## Searching for a wanted Debye temperature across crystals that contain tungsten

Our goal is a crystal with a Debye temperature of 408 K, within 10 K, chosen from 13 crystals that contain tungsten. The calculations use LDA in the unnamed code, and we run them for one candidate at a time. Earlier calculations give us the mean nearest-neighbour distance of every candidate. These values are collected in the following table.

```
candidate,mean nearest-neighbour distance (Å)
WSiGe (Cmmm),2.6113
WGe2 (I4/mmm),2.6547
W3Mo5N8 (Pmm2),2.1334
WMo2Sn6 (C222),2.8588
Ta2WN3 (R32),2.1877
WSi2 (I4/mmm),2.5777
WO3 (ReO3 type),1.8881
W2MoSn6 (C222),2.8611
Ca2WMoO8 (I-4),1.8779
HfWN2 (P-6m2),2.1749
WMo (CsCl type),2.7054
WMo (Cmme),2.7002
WSiGe (Cmme),2.5946
```

Among crystals that contain tungsten, a larger mean nearest-neighbour distance mostly goes together with a lower Debye temperature, as earlier results show. This gives us a useful hint for choosing the next candidate.

The first candidate is WSiGe (Cmme). Its Debye temperature comes out as 541 K. To bring the value down, a crystal with a larger mean nearest-neighbour distance is needed. W2MoSn6, with a mean nearest-neighbour distance of 2.8611 Å, gives 330 K. The last two results define a straight line, and that line meets the target at a mean nearest-neighbour distance of about 2.7626 Å. Of the remaining candidates, WMo (CsCl type), with 2.7054 Å, is the best match. It gives 412 K. The calculation for WMo (CsCl type) gives 412 K, which is close enough to 408 K. We are done after three runs.